For In6AsP5 (C222), which biaxial strain in the (001) plane gives a volume per atom of 27.38 Å³? A result within 0.03 Å³ counts. We find out with GFN1-xTB in tblite. Pick from 0, +1, +2 and +3 %. Those are the only settings we can run.

At +1 %, the first run gives 27.03 Å³.

The last value was too low. Since stretching a crystal usually gives it more volume, the right move is toward +2 %. The result there is 27.21 Å³.

Draw a straight line through the last two results. It hits the target near +2.9 %. We run at +3 %, the closest setting we have, and get 27.39 Å³.

Good, that is within the tolerance. No more runs are needed.